For AlIr (CsCl type), the pressure is to be found at which the bulk modulus comes to 291.3 GPa ± 2.0 GPa. Each setting is calculated with PBEsol in Quantum ESPRESSO. We can perform runs at 0, 2.5, 5 and 10 GPa, but at no other settings.

The first run, at 0 GPa, gives 247.9 GPa. At the outer end of the range, the first run fell short of the target. This leaves one direction open, and the protocol continues with 5 GPa. The value obtained there is 270.4 GPa. From the last two results a linear estimate of 9.6 GPa follows. The nearest available setting to this is 10 GPa, which gives 292.4 GPa. With this the target of 291.3 GPa is met within the tolerance, and the search is complete.